Target: lattice parameter c of TaNb5Sb6 (Cm) equal to 11.115 Å within 0.005 Å, varying share of Sb replaced by Si. Method r2SCAN, code VASP. Only 0, 5.56, 8.33 and 16.67 % can be run, and nothing in between.

Starting at 5.56 % gives 11.164 Å. The value is above target. To find the direction, a second run at 8.33 % gives 11.114 Å. This meets the target within the tolerance. Total: two runs. For exactly 11.115 Å, interpolation between the runs gives about 8.27 %.